# CoRuSi4 (R-3m): adjusting pressure to reach a prescribed mean nearest-neighbour distance

At what pressure does CoRuSi4 (R-3m) attain a mean nearest-neighbour distance of 2.279 Å, to within 0.003 Å? Calculations with r2SCAN in VASP are used to answer this. Calculations are available only at the following settings: 0, 5, 10, 15 and 20 GPa.

The initial setting is 20 GPa. This gives 2.265 Å. The result up to this point is too low. Given that pressure usually brings the atoms closer together, the setting 15 GPa is examined next. It gives 2.279 Å. With this result inside the tolerance, the search is complete after two runs.